For ZnTe (zinc blende), the task is to find the pressure at which the change in volume per atom equals −4.1 % to within 0.1 %. The runs below are PBE+U calculations done in VASP 6.6.1. The set of allowed settings is limited to 0.5, 1, 1.5 and 2 GPa.

At 1.5 GPa, the first run gives a value of −3.2 %. That is too high. To find out which way to move, a second run at 0.5 GPa is needed. It gives −1.1 %. If we draw a straight line through the last two results, it meets the target at roughly 1.93 GPa. We use the closest setting, 2 GPa, and obtain −4.1 %. Since this is close enough to −4.1 %, the search is complete.